Search among crystals of space group Pm-3m for a specified transverse speed of sound

The aim is to find which of 9 crystals of space group Pm-3m has a transverse speed of sound of 3.26 km/s, to within 0.05 km/s. The transverse speed of sound is calculated for one candidate at a time with LDA in GPAW 26.7.0. Each candidate's mean atomic mass is known beforehand and is given in the table below.

```
candidate  mean atomic mass (u)
Y4P3S                      60.1
Ca3AsN                     41.8
Ca3SbN                     51.2
Ca3PCl3                    36.8
Ca3PN                      33.0
Ta3InC                    133.9
Ca3BiN                     68.6
Ca3AsCl3                   43.1
Zr4PN3                     54.7
```

Earlier results for crystals of space group Pm-3m show that those with a higher mean atomic mass mostly have a lower transverse speed of sound, and this guides the choice of candidates.

The search starts with Ca3SbN, which gives 3.79 km/s.

Since the result is above the target, Ca3BiN is chosen next for its higher mean atomic mass of 68.6 u. Its result is 3.25 km/s.

The result is within tolerance of the target, which identifies this as the crystal sought.